Biaxial strain in the (001) plane required for a target density of states near the Fermi level in BaAgRhAs2 (I-4m2)

Calculations with SCAN in VASP determine the biaxial strain in the (001) plane at which BaAgRhAs2 (I-4m2) has a density of states near the Fermi level of 0.59 states/eV per atom, to within 0.01 states/eV per atom. Structures: relaxed with PBE prior to these calculations. Runs are available only at -3, -1.5, 0, +1.5 and +3 %.

Run 1 at 0 % yields 0.66 states/eV per atom. The value is too high, and one run does not show the direction. A second run at +3 % gives 0.55 states/eV per atom.

A straight line through the last two runs reaches the target at about +1.9 %. The nearest available setting, +1.5 %, gives 0.59 states/eV per atom. This meets the target of 0.59 states/eV per atom within tolerance, so no further runs are needed.

The table gives every run in chronological order.

\begin{tabular}{lr}
\hline
strain (\%) & DOS within 0.2 eV of the Fermi level (states/eV per atom) \\
\hline
0 & 0.66 \\
3 & 0.55 \\
1.5 & 0.59 \\
\hline
\end{tabular}